The question is at which pressure the lattice parameter a of LaLuO3 (P3m1) reaches 3.68 Å, within 0.01 Å. Calculations with PBE in VASP 6.6.1 provide the answer. Calculations are available only at 0, 4, 8 and 16 GPa, so the search is confined to these settings.

A first run at 0 GPa produces 3.76 Å. It is known that pressure usually shortens the lattice parameters. As the result so far was too high, the search continued with 4 GPa, yielding 3.74 Å. From the last two runs, a linear estimate puts the target at roughly 16.0 GPa. The closest setting that can be used is 16 GPa, where the value is 3.69 Å. That result falls within the tolerance, which brought the search to an end.